Which of the antimony-doped crystals has the desired change in volume per atom?

One at a time, 10 antimony-doped crystals are examined with PBE+D3(BJ) in the unnamed code to find a crystal whose change in volume per atom comes to 1.078 %, within 0.100 %. For each candidate, the distance to the site's neighbours is already known from previous calculations:

```
candidate,crystal structure,defect,mean distance to neighbours (Å)
Ga3In3Te4Se2,Cm,"Sb-doped, cell of 36 atoms",2.749
VSe2,CdI2 type,"Sb-doped, +1.5% biaxial strain in the (0001) plane, cell of 24 atoms",2.741
TaW3Te2S6,P3m1,"Sb-doped, cell of 36 atoms",3.007
Mo2TeSe3,P3m1,"Sb-doped, −1.5% biaxial strain in the (0001) plane, cell of 54 atoms",2.735
MgZnH4O4,C2/m,"Sb-doped, cell of 40 atoms",2.367
Ge2Se3S,P3m1,"Sb-doped, cell of 24 atoms",2.538
WMoSe2S2,Cm,"Sb-doped, cell of 36 atoms",2.710
Ga4Te3Se,P-3m1,"Sb-doped, cell of 48 atoms",2.608
AlS,P6_3mc,"Sb-doped, cell of 48 atoms",2.602
Ti3Te2Se4,P-3m1,"Sb-doped, cell of 36 atoms",2.808
```

In antimony-doped crystals, as earlier calculations show, a larger distance to the site's neighbours mostly coincides with a smaller change in volume per atom. The search takes this tendency as its guide. Beginning with Sb-doped MgZnH4O4, the change in volume per atom is found to be 7.432 %. Since the value is too high, the next candidate should have a larger distance to the site's neighbours. Sb-doped Ga3In3Te4Se2, with 2.749 Å, gives −1.252 %. The target should lie near a distance to the site's neighbours of 2.647 Å, by a straight line through the last two results. Sb-doped Ga4Te3Se has 2.608 Å, the nearest value left. The calculation gives −0.921 %. Too low, then. Moving to a smaller distance to the site's neighbours leads to Sb-doped Ge2Se3S (2.538 Å), for which the calculation returns 1.944 %. Linear estimation gives a distance to the site's neighbours of about 2.559 Å for the target. Among the candidates left, Sb-doped AlS lies nearest at 2.602 Å, and its result is 1.009 %. With this value close to 1.078 %, the search has found its crystal after five runs.